## Which of the crystals that contain vanadium has the wanted formation energy?

In this exercise, the formation energy of 8 crystals that contain vanadium is calculated one at a time with optPBE-vdW in VASP until one comes within 0.06 eV/atom of -0.33 eV/atom.

Before starting, look at the mean nearest-neighbour distance of the candidates, which earlier calculations provide:

```
candidate	mean nearest-neighbour distance (Å)
VGe2 (I4/mmm)	2.667
TiVN2 (R-3m)	2.094
Ti2VSi4Ge2 (C222)	2.579
VCdO3 (I4/mcm)	2.020
Ta3VN2 (P3m1)	2.141
VMoGe4 (Cmme)	2.682
ZrVW2N2 (Amm2)	2.040
VMoGe4 (Cmmm)	2.684
```

Earlier results for crystals that contain vanadium show that those with a larger mean nearest-neighbour distance mostly have a higher formation energy, and this guides the choice.

The search begins with ZrVW2N2, whose formation energy is -0.58 eV/atom.

Since the result is too low, we pick a crystal with a larger mean nearest-neighbour distance, namely Ta3VN2 (2.141 Å), and get -0.86 eV/atom.

For Ta3VN2, the value moved the wrong way. The mean nearest-neighbour distance alone does not decide the outcome, so we keep going. With the value below the target, VGe2 is chosen for its larger mean nearest-neighbour distance of 2.667 Å. It yields -0.06 eV/atom.

With the value above the target, Ti2VSi4Ge2 is chosen for its smaller mean nearest-neighbour distance of 2.579 Å. It yields -0.34 eV/atom.

That is within the tolerance, so this crystal is the answer, found after four runs.